Among 11 crystals of space group P-3m1, one is sought whose density equals 11.9 g/cm³ within 0.3 g/cm³. The candidates are calculated one after the other with PBEsol in the unnamed code.

For each candidate, the already known mean atomic mass is listed below.

| candidate | mean atomic mass (u) |
|---|---|
| HfCu2P2 | 73.51 |
| IrRu | 146.64 |
| Ti3CN2 | 30.60 |
| La2S3 | 74.80 |
| EuZn2Sb2 | 105.25 |
| Al2AsP | 39.96 |
| Sc2HfN3 | 51.74 |
| La2Se3 | 102.95 |
| Ti3MoGe2 | 64.14 |
| InAu2Sn | 156.87 |
| La2O3 | 65.16 |

Among crystals of space group P-3m1, a higher mean atomic mass has in earlier results mostly gone with a higher density, and the search is guided accordingly.

The first crystal calculated is Sc2HfN3, with a result of 7.7 g/cm³. The value is too low. Taking La2Se3 next, whose mean atomic mass is 102.95 u and thus higher, gives 5.9 g/cm³. The result for La2Se3 moved away from the target, contrary to the rule of thumb. The mean atomic mass is therefore not all that determines the result. The search continues. To raise the result, the search moves to a higher mean atomic mass: InAu2Sn, with 156.87 u, gives 11.8 g/cm³. This crystal is therefore the one sought, and the search ends.